We search 11 films with (11-20) faces for an ionisation energy of 5.57 eV, within 0.05 eV. Candidates are calculated one by one with PBE+D3(BJ) in SIESTA. Earlier calculations give the band gap of each candidate:

```
candidate,crystal structure,film,band gap (eV)
HgCdTe2(11-20),R3m,6.9 Å,1.337
AlGaSbAs(11-20),P3m1,6.3 Å,0.608
ZnCdO2(11-20),R3m,8.4 Å,0.878
Cd2SeS(11-20),P3m1,8.6 Å,1.870
In2AsP(11-20),R3m,4.3 Å,1.699
GaInSb2(11-20),P3m1,4.5 Å,1.354
CdHgS2(11-20),P3m1,4.2 Å,2.188
Zn2Cd2TeS3(11-20),–,"8 Å, Te at the surface",2.375
ZnHgSeS(11-20),P3m1,6.2 Å,1.851
MgSnN2(11-20),R3m,6.8 Å,0.415
Ba2SO(11-20),R-3m,6.2 Å,1.548
```

Earlier results on films with (11-20) faces show band gap and ionisation energy rising together in most cases. So a larger band gap points to a higher ionisation energy.

1. We start with Cd2SeS(11-20), which gives 6.06 eV.
2. The result exceeds the target, so a smaller band gap is needed. HgCdTe2(11-20) has 1.337 eV and gives 4.93 eV.
3. The last two results, joined by a straight line, point to a band gap of about 1.639 eV. Nearest among the remaining crystals is In2AsP(11-20), with 1.699 eV. Its result is 5.09 eV.
4. This lies below the target. We move to a larger band gap and pick ZnHgSeS(11-20) (1.851 eV). It gives 5.92 eV.

This search found nothing. The target was 5.57 eV. Read with the search rule, the results so far put the band gap of the wanted crystal between 1.699 eV and 1.851 eV. No remaining candidate has a band gap in that range. The nearest result was 5.92 eV, for ZnHgSeS(11-20).